The question is which shear strain between [110] and [001] brings the band gap of TlCl (rock salt) to 4.597 eV, within 0.004 eV. Runs with GLLB-SC in GPAW are used to find it. Structural relaxation preceded these calculations and was done with PBE. Runs could be carried out at 0, +0.75, +1.5 and +2.25 % and at no other setting.

The search begins at +0.75 %, which gives 4.618 eV. The value exceeds the target. A second setting, +2.25 %, is tried to see how the result responds. It gives 4.571 eV. A straight line through the last two runs reaches the target at about +1.42 %. The nearest available setting is +1.5 %, which gives 4.595 eV. This result lies within the tolerance, so the search ends here.